Exercise: at which shear strain between [010] and [001] does the mean nearest-neighbour distance of Co6RhRu (Pmm2) reach 2.4733 Å, within 0.0030 Å? Calculations with PET-OMat-S in UPET answer this. Runs are possible only at 0, +1.8, +3.6 and +5.4 %.

We begin at 0 % and obtain 2.4873 Å. Result of the first run: too high, at the end of the range. Hence the search continues on the one remaining side, with +3.6 %, which gives 2.4534 Å. A straight line through the last two runs reaches the target at about +1.5 %. The nearest available setting is +1.8 %, which gives 2.4715 Å. This matches 2.4733 Å within the tolerance, which ends the search.